Which of 13 crystals that contain hafnium has a formation energy of -3.346 eV/atom, within 0.100 eV/atom? Candidates are calculated one after another with LDA, run in Quantum ESPRESSO.

For guidance, the already known mean atomic mass of every candidate is tabulated below.

| candidate | structure | mean atomic mass (u) |
|---|---|---|
| HfPd2Si2 | I4/mmm | 89.50 |
| HfMoTeS3 | P3m1 | 83.04 |
| ZrHfAlN3 | P3m1 | 56.45 |
| HfTiRu2N2 | P4mm | 76.09 |
| Sr2HfPbO6 | Fm-3m | 65.69 |
| Hf4Nb3 | Imm2 | 141.81 |
| ZrHfSiGeO8 | I-4m2 | 41.54 |
| Hf3Si3N8 | Imm2 | 52.27 |
| La2MgHfO6 | R-3 | 57.66 |
| ZrHfAl4 | F-43m | 62.94 |
| ZrHf3Te2S2O4 | P1 | 84.17 |
| Sr2LaHfO6 | Fm-3m | 58.86 |
| HfTi2VO8 | Cmmm | 37.76 |

The choice was guided by earlier results for crystals that contain hafnium: where the mean atomic mass is higher, the formation energy is mostly higher as well.

A first calculation, for HfTiRu2N2, gives -0.173 eV/atom. Since the last value exceeds the target, a candidate with a lower mean atomic mass is chosen. HfTi2VO8 (37.76 u) gives -3.347 eV/atom. The crystal sought has been found.